Calculations with LDA in VASP are used to find which of 9 crystals of space group Pmn2_1 reaches a minimum optical phonon frequency of 92 cm⁻¹, within 2 cm⁻¹. We go through the candidates one by one. Before we begin, it helps to see what is known. Earlier calculations give the following mean nearest-neighbour distances for the candidates.

```
candidate  mean nearest-neighbour distance (Å)
PdPtSi2                                   2.41
InPt2As                                   2.56
In2AsP                                    2.55
Al2AsP                                    2.38
Al2AsN                                    2.02
ScVSi2                                    2.45
Ga2AsP                                    2.36
IrSbS                                     2.44
Al2SbAs                                   2.49
```

In earlier results for crystals of space group Pmn2_1, crystals with a larger mean nearest-neighbour distance mostly show a lower minimum optical phonon frequency. The choice of candidate follows this trend.

The search opens with PdPtSi2, whose minimum optical phonon frequency turns out to be 64 cm⁻¹.

Too low. To bring the value up, we move to a smaller mean nearest-neighbour distance. The next candidate is Ga2AsP with 2.36 Å, and it gives 74 cm⁻¹.

That is too low, so next we pick a crystal with a smaller mean nearest-neighbour distance: Al2AsN, at 2.02 Å. It gives 92 cm⁻¹.

This is within the tolerance of the target, so this crystal is the one we were looking for.